### Locating a crystal with a given density of states near the Fermi level among crystals that contain ruthenium

Which of 10 crystals that contain ruthenium has a density of states near the Fermi level of 1.04 states/eV per atom, within 0.03 states/eV per atom? This is found by calculations with PBEsol in FLEUR, one candidate at a time. The mean atomic mass of each candidate is available beforehand. It is shown here.

```
candidate    structure  mean atomic mass (u)
Al2Ni2CuRu       P-4m2                 55.99
RuWN2             P3m1                 78.23
TaCoRuMo          Pmmm                109.23
RuMo             P-3m1                 98.51
Co6PdRu           Pmm2                 70.14
Co3Ni2IrRu2       Pmmm                 86.07
Al3NiRhRu         P4mm                 57.27
Al4NiRu         I4/mmm                 44.62
MnRu3             R-3m                 89.54
HfRuN2          P4/mmm                 76.89
```

Earlier results for crystals that contain ruthenium show that those with a higher mean atomic mass mostly have a higher density of states near the Fermi level. This is used to guide the choice.

The first candidate is RuMo. Its density of states near the Fermi level comes out as 0.88 states/eV per atom.

The result is too low. A higher mean atomic mass is therefore sought. TaCoRuMo is chosen (109.23 u), and it gives 1.04 states/eV per atom.

This is the crystal that was looked for, and the search ends.